Determination of the pressure that yields a prescribed band gap in H3C3S (P2_1/c)

At which pressure does the band gap of H3C3S (P2_1/c) come to 1.061 eV, within 0.030 eV? This is determined below with optB88-vdW in VASP. The calculations were carried out on structures that had already been relaxed with r2SCAN+D3(BJ). The settings considered here are restricted to 0, 2, 4, 6 and 8 GPa.

An initial run is made at 6 GPa and results in 0.911 eV. Since the value is too low and the direction of change is not yet known, a second calculation is carried out at 8 GPa, yielding 0.806 eV. From a straight line through the two most recent results, the target is expected at about 3.1 GPa. The run is made at 4 GPa, the nearest available setting, and gives 1.043 eV. This lies within the tolerance, and the search was concluded after three runs.

All runs described above are listed in the table below in the order in which they were performed.

```
pressure (GPa)  band gap (eV)
6                       0.911
8                       0.806
4                       1.043
```